Cd4HgSe4S (R3m): the share of Cd replaced by Mg that gives a wanted volume per atom

At which share of Cd replaced by Mg does the volume per atom of Cd4HgSe4S (R3m) reach 25.98 Å³, within 0.09 Å³? Calculations with PBEsol in VASP answer this. We can run at 0, 37.5, 50, 75 and 100 % and at no other setting.

The first run, at 37.5 %, gives 27.02 Å³. This exceeds the target, but a single run cannot show the direction. At 0 %, the second run yields 27.68 Å³.

From a straight line through the last two runs, the estimate is 97 %. The run at 100 %, nearest to it, gives 25.97 Å³. That matches 25.98 Å³ within tolerance, so the search stops here, after three runs.